Search over uniaxial strain along z for a chosen shortest interatomic distance of C (diamond)

For C (diamond), the uniaxial strain along z giving a shortest interatomic distance of 1.514 Å, to within 0.001 Å, was sought through a series of calculations with LDA in the unnamed plane-wave code. Only the settings -3, -2.5, -2, -1.5, -1, -0.5, 0, +0.5, +1, +1.5, +2, +2.5 and +3 % were open to calculation.

The search began at 0 %, where the calculation gave 1.529 Å. It was known that stretching a crystal usually moves its atoms apart. As the value was too high, -1 % was chosen next, and it gave 1.524 Å.

From the last two runs, a linear estimate placed the target at roughly -3.00 %. The nearest setting available was -3 %, which gave 1.514 Å. The target of 1.514 Å was thereby met within the tolerance, and the search ended after three runs.